Question: which of the 12 crystals of space group Pmn2_1 that contain oxygen has a band gap of 3.289 eV, within 0.100 eV? The band gap is calculated with PBE in GPAW, one candidate at a time. Structures: relaxed with PBEsol before these calculations.

Known in advance, the mean atomic mass of every candidate:

| candidate | mean atomic mass (u) |
|---|---|
| AlHO2 | 15.0 |
| CdSO4 | 34.7 |
| MoGeO5 | 35.5 |
| ZrTiO4 | 33.8 |
| YTi2AuO6 | 47.8 |
| InHO2 | 37.0 |
| ZrWO5 | 50.7 |
| TiNbO4 | 34.1 |
| GePbO4 | 57.3 |
| WSnO5 | 54.6 |
| TaSeO | 92.0 |
| GaHO2 | 25.7 |

Among crystals of space group Pmn2_1 that contain oxygen, a higher mean atomic mass has mostly gone with a smaller band gap in earlier results. The choice of candidate follows this trend.

First, TiNbO4. Result: 0.000 eV. The result falls short of the target. Next: GaHO2, whose mean atomic mass is lower (25.7 u). Result: 3.461 eV. The last two results, joined by a straight line, place the target near a mean atomic mass of 26.1 u. ZrTiO4, with 33.8 u, comes nearest and gives 3.189 eV. The target is 3.289 eV, and this crystal meets it. Total: three runs.